We calculate the minimum direct gap of 8 crystals that contain boron one after another, with LDA in PySCF 2.15.1, until one lands within 0.1 eV of 2.7 eV. All structures were relaxed with r2SCAN before these calculations.

The mean atomic mass of every candidate is already known:

```
candidate        mean atomic mass (u)
InB2PN2 (P3m1)                     33
GaB2PN2 (P3m1)                     25
BP (wurtzite)                      21
AlGaBP3 (P3m1)                     33
B3Sb2As (Imm2)                     58
B6Sb (R-3m)                        27
AlGaB4N6 (Pm)                      19
ZrBN2Cl (I-4m2)                    33
```

The choice follows a trend seen in earlier results for crystals that contain boron. Those with a higher mean atomic mass mostly have a smaller minimum direct gap.

The first calculation treats B3Sb2As and yields 1.3 eV.

The result falls short of the target. We move to a lower mean atomic mass and pick InB2PN2 (33 u), which gives 0.5 eV.

Contrary to the guide, the result for InB2PN2 drifts from the target. The mean atomic mass is only part of the picture. Since the value is too low, we choose AlGaB4N6, whose mean atomic mass is lower at 19 u. Its result is 2.9 eV.

From a straight line through the last two points, the target falls at a mean atomic mass of about 20 u. We take BP (21 u), the nearest one left, and get 2.8 eV.

The value falls within the tolerance, which makes this the crystal the search looks for.